The goal was to identify which of 11 crystals that contain selenium has a reflectance at 589 nm of 50 % to within 1 %. For this purpose, the reflectance at 589 nm was calculated with PBEsol in VASP, one candidate after another.

Values of the band gap for all candidates are available from earlier calculations and are listed below.

| candidate | structure | band gap (eV) |
|---|---|---|
| MgAg2SnSe4 | I-4 | 0.19 |
| TiSe2 | Pbcn | 0.00 |
| Ag2HgSnSe2S2 | Amm2 | 0.00 |
| Al2TeSeS | Cc | 2.45 |
| CuAgHgSiSe4 | I-4 | 0.00 |
| InAgSe2 | I-42d | 0.00 |
| Ag4TeSeS4 | Cm | 0.00 |
| Mg2Ag4GeSnSe8 | C2 | 0.29 |
| ZnCdW2Se8 | P2 | 0.00 |
| AlAgSe2 | Amm2 | 0.00 |
| MgPb2SeS2 | I4/mmm | 0.89 |

Since earlier results for crystals that contain selenium show that a lower reflectance at 589 nm is mostly found where the band gap is larger, the search was directed accordingly.

1. The first candidate, Al2TeSeS, gives a reflectance at 589 nm of 25 %.
2. This is below the target, so we turned to a crystal with a smaller band gap, namely MgPb2SeS2 (0.89 eV), which gives 44 %.
3. Going by a linear estimate through the last two results, the target lies at a band gap near 0.40 eV. Among the remaining crystals, Mg2Ag4GeSnSe8 is closest with 0.29 eV, and it gives 23 %.
4. Contrary to the rule of thumb, the result for Mg2Ag4GeSnSe8 moved away from the target, indicating that the band gap is not the sole factor, and the search continued with the remaining candidates. As the value lies below the target, the search continued with TiSe2, which has a smaller band gap of 0.00 eV and gives 50 %.

The crystal thus meets the target of 50 % within the tolerance and is the one the search was aimed at.